## Solution sheet: pressure and the volume per atom of Hg3Te2Se (I-4m2)

For Hg3Te2Se (I-4m2), the volume per atom should be 32.2 Å³, within 0.3 Å³. Which pressure gives this? PBEsol calculations in Quantum ESPRESSO 7.5 are used to find out. The choice of setting is limited to 0, 2, 4 and 6 GPa.

Start at 0 GPa. The result is 32.8 Å³. At this point the value is too high. The next setting follows from a known fact: pressure lowers the volume per atom. So we take 4 GPa. This gives 30.4 Å³.

Between 0 GPa and 4 GPa the target is crossed. The next setting is 2 GPa. It gives 31.5 Å³. The results for 0 GPa and 2 GPa bracket 32.2 Å³. Both miss the tolerance. We report 0 GPa as the closest, with 32.8 Å³. A straight line through the two results gives about 0.9 GPa for the target.